Tuning the density of NaInO2 (R-3m) by biaxial strain in the (0001) plane

My aim in this section is to find the biaxial strain in the (0001) plane at which NaInO2 (R-3m) attains a density of 5.32 g/cm³, to within 0.01 g/cm³. The calculations were done with SevenNet-0, using SevenNet. Calculations are available only at the following settings: 0, +0.8, +1.6 and +2.4 %.

The run at +0.8 %, with which I began, gives 5.39 g/cm³. The value so far is too high. Since stretching a crystal usually lowers its density, I move to +2.4 %, which gives 5.28 g/cm³. The straight line through the previous two results meets the target near +1.82 %. I chose +1.6 % as the closest setting and obtained 5.34 g/cm³. I have to conclude that none of the available settings is within the tolerance. The results for the neighbours +1.6 % and +2.4 % bracket the target of 5.32 g/cm³. Of these, +1.6 % comes closest, giving 5.34 g/cm³. A straight line through the two results would meet the target at roughly +1.87 %.